# Finding the right pressure for a chosen volume per atom in MnFePdPt (Pmmm)

At which pressure does the volume per atom of MnFePdPt (Pmmm) reach 12.929 Å³, within 0.040 Å³? Calculations with SevenNet-0 in SevenNet 0.13.0 can answer this. Runs were possible at a fixed set of settings only. These were 0, 2.5, 5 and 10 GPa.

The first run is at 0 GPa. It gives 13.787 Å³.

The current value is too high. Here the physics helps, since pressure lowers the volume per atom. The next setting is therefore 2.5 GPa. It gives 13.367 Å³.

A straight line through the last two runs hits the target at about 5.1 GPa. The nearest available setting is 5 GPa. It gives 13.166 Å³.

A linear estimate puts the target at roughly 7.9 GPa. We try 10 GPa, the nearest setting, and get 12.902 Å³.

The value is within the tolerance. No further runs are needed.